**Finding a target Young's modulus among crystals that contain chlorine**

Among 10 crystals that contain chlorine, which one comes to a Young's modulus of 30 GPa, within 2 GPa? To find out, MACE-MPA-0 calculations are run in MACE, one crystal at a time.

Earlier calculations give the following values of mean nearest-neighbour distance for the candidates.

```
candidate                   mean nearest-neighbour distance (Å)
La3YCl12 (P-6)                                             2.90
CsSnCl3 (cubic perovskite)                                 3.05
Y2PCl3 (P4/mmm)                                            2.71
In2PCl (Pmn2_1)                                            2.57
Sr2Hf2SiCl5 (Immm)                                         2.69
MgZr2N3Cl (P4/mmm)                                         2.22
CsRbAgAsCl6 (F-43m)                                        2.79
Li10PNCl4 (Pm)                                             2.27
K3I2Cl (P-3m1)                                             3.41
CsPbBrCl2 (P4/mmm)                                         3.14
```

For crystals that contain chlorine, earlier results suggest that mean nearest-neighbour distance and Young's modulus move in opposite directions: a larger mean nearest-neighbour distance usually means a lower Young's modulus. This is how the candidates are chosen.

We start with Y2PCl3. Its Young's modulus comes out as 74 GPa. That is above the target, so the next candidate has a larger mean nearest-neighbour distance: CsSnCl3, at 3.05 Å. It gives 29 GPa. This crystal is the one that was looked for, so the search stops here.